# A crystal with a given volume per atom among crystals that contain molybdenum

Among 12 crystals that contain molybdenum, we look for one with a volume per atom of 16.317 Å³, to within 0.800 Å³. Candidates are calculated one after another with vdW-DF-C09 in SIESTA 5.4.2.

Known values of the mean atomic mass for the candidates are listed here.

| candidate | structure | mean atomic mass (u) |
|---|---|---|
| MoS2 | R3m | 53.4 |
| ZrWMo | Imma | 123.7 |
| MoB | Cmcm | 53.4 |
| VMoS5 | I4mm | 43.9 |
| HgMo4Pb | C2/m | 131.9 |
| Mo2TeSe2S | P3m1 | 84.9 |
| MoSnO5 | P2_1/m | 42.1 |
| Nb2MoB6 | R-3m | 38.5 |
| VMoSe5 | I4mm | 77.4 |
| MoSe2 | P6_3/mmc | 84.6 |
| MoSeS | P3m1 | 69.0 |
| VMoO5 | I4mm | 32.4 |

Earlier results hold a useful trend for crystals that contain molybdenum. Their volumes per atom mostly rise with their mean atomic masses, so a higher mean atomic mass points to a larger volume per atom, and this guides the choice.

For the first candidate, MoSeS, the result is 18.922 Å³. Too high, so we move to a lower mean atomic mass. For MoS2, with 53.4 u, the result is 17.331 Å³. A straight line through the last two results puts the target at a mean atomic mass of about 43.5 u. Of the remaining candidates, VMoS5 comes nearest, at 43.9 u, and gives 29.717 Å³. For VMoS5, the result lies further from the target than before. This shows that the mean atomic mass does not determine everything. With the value too high, the next choice is VMoO5, which has a lower mean atomic mass of 32.4 u and gives 16.352 Å³. The match is within the tolerance, so the search over crystals is complete.